### Search for a target effective hole mass among crystals that contain aluminium

Among 13 crystals that contain aluminium, we searched for one with an effective hole mass of 0.438 mₑ to within 0.050 mₑ. Each candidate was calculated in turn with PBEsol as implemented in SIESTA 5.4.2. Structural relaxation was carried out earlier with a separate method, PBE.

The minimum direct gap of each candidate is known from earlier calculations and is listed below.

```
candidate             minimum direct gap (eV)
YAl4N5 (R-3m)                             1.2
Al2Ga2SiO8 (C2/m)                         3.1
La2ScAlO6 (P4/mmm)                        2.9
YAl3N4 (C2/m)                             2.1
ScAl2BiO6 (R3)                            2.8
Sc2AlInN4 (C2/m)                          1.8
AlGaSbP (I2_12_12_1)                      0.4
Al3Ga4InN8 (Cm)                           1.8
Ti2AlPd2P (R3m)                           0.5
Al5InN6 (R3)                              2.9
Al3GaO6 (R3)                              4.5
YAlO3 (R-3c)                              5.0
NbAlPb2O6 (P4/mmm)                        0.8
```

Among crystals that contain aluminium, a larger minimum direct gap mostly goes with a larger effective hole mass, according to earlier results. We use this to guide the search.

1. Al3Ga4InN8 was calculated first and gave an effective hole mass of 0.633 mₑ.
2. The value was too high. The next candidate, YAl4N5, has a smaller minimum direct gap of 1.2 eV, and it gave 0.431 mₑ.

It is therefore the crystal that was looked for. The search required two runs.